**Screening crystals that contain boron for a target minimum direct gap**

The minimum direct gap of 12 crystals that contain boron is calculated one by one with LDA (Quantum ESPRESSO) until one reaches 0.813 eV within 0.100 eV. Before the runs, all structures had been relaxed with PBE+D3(BJ). Known mean atomic mass for all candidates:

```
candidate  structure  mean atomic mass (u)
Al2B4PN5        Amm2                    17
AlBN2             R3                    16
GaB3AsN3          Cm                    27
InB5N6         P-62m                    21
AlB5As6         Amm2                    44
RbBH8O7          P-1                    13
AlB3N4          Pmm2                    14
AlB7N8          Cmm2                    13
Al3B5N8           Pm                    15
B4AsN3         P-6m2                    20
AlB7N8            Cm                    13
B2PN            Cmm2                    17
```

Among crystals that contain boron, those with a higher mean atomic mass have mostly had a smaller minimum direct gap in earlier results, so the search uses mean atomic mass as a guide.

Began with AlB7N8 (Cmm2), which gives 3.906 eV. Above target, so higher mean atomic mass next: GaB3AsN3, mean atomic mass 27 u, gives 0.330 eV. This is too low, so the next candidate has a lower mean atomic mass: B4AsN3, with 20 u. It gives 0.362 eV. To bring the result up, Al2B4PN5 is calculated next, with a lower mean atomic mass of 17 u. It gives 0.857 eV. This crystal fits. No further candidates checked.